Which of 8 crystals of space group P-6m2 has an elastic constant C44 of 84.7 GPa, within 3.0 GPa? I calculate the elastic constant C44 with PBE in SIESTA, one candidate at a time. The table below lists the volume per atom of each candidate, taken from earlier calculations.

```
candidate  volume per atom (Å³)
Tl3Br2Cl                   37.7
Li6SeC                     13.8
YGaN2                      15.0
HfMoN2                     11.0
CdCu2Sn                    19.4
MgZnO2                     11.7
Sc2Te2Se                   31.2
Ti2PI                      19.3
```

To pick candidates, I rely on what earlier results show for crystals of space group P-6m2: those with a larger volume per atom mostly have a lower elastic constant C44. I begin the search with Tl3Br2Cl and obtain 8.5 GPa. I need a higher value, so I go to a crystal with a smaller volume per atom. For CdCu2Sn, with 19.4 Å³, I get 21.2 GPa. This is too low, so I take a crystal with a smaller volume per atom next: HfMoN2, whose volume per atom is 11.0 Å³. It gives 170.7 GPa. By a straight line through the two latest results, the target should lie at a volume per atom near 15.8 Å³. The remaining crystal closest to this is YGaN2 (15.0 Å³). Its result is 83.3 GPa. This is the crystal I was looking for, so the search ends after four runs.